Finding a Fermi velocity match among crystals of space group I4/mmm

Search across 12 crystals of space group I4/mmm. Target Fermi velocity: 6.12 ×10⁵ m/s ± 0.20 ×10⁵ m/s. Each candidate is run with SCAN in VASP.

For each candidate, mean nearest-neighbour distance is already known from earlier calculations:

```
candidate	mean nearest-neighbour distance (Å)
TaW2	2.73
TaGa2Ni	2.65
TaNiSi2	2.56
W2Mo	2.72
Pt2Mo	2.71
HfSi2	2.66
NbPt2	2.74
CuRh2	2.62
NbW2	2.74
PdIr2	2.63
TaAl3	2.70
NbSi2	2.69
```

For crystals of space group I4/mmm, a larger mean nearest-neighbour distance has mostly gone with a higher Fermi velocity in earlier results. That trend steers the selection.

1. The first crystal calculated is TaNiSi2, with a Fermi velocity of 3.23 ×10⁵ m/s.
2. The result is below target, so PdIr2, with a larger mean nearest-neighbour distance of 2.63 Å, is next. It gives 4.45 ×10⁵ m/s.
3. Straight-line estimate for mean nearest-neighbour distance: 2.73 Å. Of the remaining crystals, TaW2 (2.73 Å) comes closest. Result 8.59 ×10⁵ m/s.
4. A straight line through the last two results puts the target at a mean nearest-neighbour distance of about 2.67 Å. Closest remaining: HfSi2 (2.66 Å), giving 6.16 ×10⁵ m/s.

Match found after four runs: this is the crystal that was sought.